A target effective electron mass among crystals of space group Imm2

Which of 10 crystals of space group Imm2 has an effective electron mass of 0.16 mₑ, within 0.02 mₑ? We calculate the effective electron mass for one candidate at a time, with r2SCAN in VASP 6.6.1.

Earlier work gives us the minimum direct gap for all candidates. The table collects them.

| candidate | minimum direct gap (eV) |
|---|---|
| Si3GeSn2 | 0.815 |
| MgCd2SeS2 | 2.065 |
| Sc2GeTe2Se2 | 0.716 |
| GaIn4P5 | 1.150 |
| SiGe2SnO8 | 2.598 |
| MgSc2HfO6 | 3.584 |
| Zr2Pb4Sb2O13 | 2.551 |
| In3AsP2 | 0.682 |
| In2Se2S | 1.248 |
| Si2SnCO8 | 3.198 |

For crystals of space group Imm2, earlier results link the two properties: when the minimum direct gap is larger, the effective electron mass is mostly larger. We choose candidates with this in mind.

Candidate one is Zr2Pb4Sb2O13. The calculation gives 0.37 mₑ. Above the target. Next comes MgCd2SeS2, with a smaller minimum direct gap of 2.065 eV. It gives 0.19 mₑ. We need a lower value, so we move to a smaller minimum direct gap. In2Se2S has 1.248 eV and gives 0.17 mₑ. This crystal fits the target of 0.16 mₑ. We end the search here.